Search for a given formation energy in crystals of space group I4mm

Which of 13 crystals of space group I4mm reaches a formation energy of -1.97 eV/atom, within 0.09 eV/atom? PBEsol calculations in CP2K test one candidate at a time. Earlier calculations give the volume per atom of each candidate:

| candidate | volume per atom (Å³) |
|---|---|
| ZrTiGe2O6 | 13.279 |
| TaVS5 | 31.015 |
| TaSbS5 | 32.668 |
| VWO5 | 16.403 |
| LaIrSi3 | 18.009 |
| VSiGe | 13.674 |
| ZrWSe5 | 40.507 |
| MoSiGe | 14.356 |
| TiWO5 | 17.235 |
| LaGa3Rh | 19.535 |
| CoPtRuSi6 | 14.487 |
| BaTiCuO4 | 12.665 |
| TiWSe5 | 37.128 |

For crystals of space group I4mm, earlier results suggest that the formation energy is mostly higher where the volume per atom is larger, so the choice follows the volume per atom.

1. First candidate: ZrWSe5, with a formation energy of -0.13 eV/atom.
2. This is too high. The next candidate should have a smaller volume per atom. LaGa3Rh, at 19.535 Å³, gives -0.71 eV/atom.
3. To come down, the next choice is BaTiCuO4, whose volume per atom of 12.665 Å³ is smaller. It gives -2.02 eV/atom.

This crystal is the one the search was looking for.